Electron affinity screening of films with (001) faces against a target value

Which of 11 films with (001) faces has an electron affinity of 3.053 eV, within 0.100 eV? To answer this, candidates are calculated one after another using PBE0@PBE in GPAW. Note on method: the structures were relaxed with PBEsol ahead of, and independently of, the calculations reported here.

Earlier calculations give the following values of band gap for the candidates.

| candidate | crystal structure | film | band gap (eV) |
|---|---|---|---|
| MgZnO2(001) | I4_1/amd | 6.4 Å | 3.76 |
| SnO2(001) | rutile | 6.4 Å | 3.22 |
| Li2CO3(001) | C2/c | 11.2 Å | 7.62 |
| Si2Ge(001) | C2/m | 10.0 Å, H-capped | 2.58 |
| Na3SbSe4(001) | I-43m | 18.5 Å | 2.68 |
| KAgCl2(001) | – | 11 Å, K at the surface | 3.76 |
| MgWO4(001) | P2/c | 9.9 Å | 5.74 |
| Ba2HfO4(001) | I4/mmm | 13.3 Å | 4.76 |
| RbCl(001) | rock salt | 9.8 Å | 6.78 |
| NbNO(001) | P2_1/c | 7.6 Å | 3.65 |
| BaSeS3(001) | P2_1/m | 13.6 Å | 2.72 |

Previous results show a tendency, within films with (001) faces, for a larger band gap to go with a smaller electron affinity. This informs the order in which candidates are examined.

First to be calculated is KAgCl2(001), with an electron affinity of 0.778 eV.

This is too low, so a crystal with a smaller band gap comes next: Si2Ge(001), whose band gap is 2.58 eV. It gives 3.050 eV.

Si2Ge(001) gives 3.050 eV, close enough to 3.053 eV. The search took two runs.